# Matching a target longitudinal speed of sound within crystals that contain zirconium

Among 13 crystals that contain zirconium, we look for a longitudinal speed of sound of 7.1 km/s, within 0.1 km/s, by computing one candidate at a time with SevenNet-0 in SevenNet 0.13.0. Earlier calculations give the following values of mean nearest-neighbour distance for the candidates.

| candidate | structure | mean nearest-neighbour distance (Å) |
|---|---|---|
| CaZr4O8 | R-3m | 2.1859 |
| ZrTaC | R3m | 2.2285 |
| Zr3Co3SiGe2 | P-6 | 2.5406 |
| ZrHf2SnO8 | Pmmm | 2.0944 |
| YSc3ZrHfO10 | Cm | 2.0796 |
| ZrHfS3O | Amm2 | 2.3249 |
| Zr3Hf2NbZn6 | Cmm2 | 2.7611 |
| Zr2SN | R-3m | 2.4006 |
| ZrSi2GeN4O2 | P1 | 1.7431 |
| Mg2ZrGeO6 | R3 | 1.9856 |
| Sr2ZrHfO6 | P4mm | 2.1934 |
| ZrMoCN | R3m | 2.2035 |
| Ba3Zr2NbO9 | P4/mmm | 2.2700 |

The choice of candidates follows a trend seen in earlier results for crystals that contain zirconium. In these, a larger mean nearest-neighbour distance usually comes with a lower longitudinal speed of sound.

We start with YSc3ZrHfO10 and obtain a longitudinal speed of sound of 6.9 km/s. A smaller mean nearest-neighbour distance should raise the result, so we calculate Mg2ZrGeO6, with 1.9856 Å, and find 7.1 km/s. This makes it the crystal sought, and the search stops here.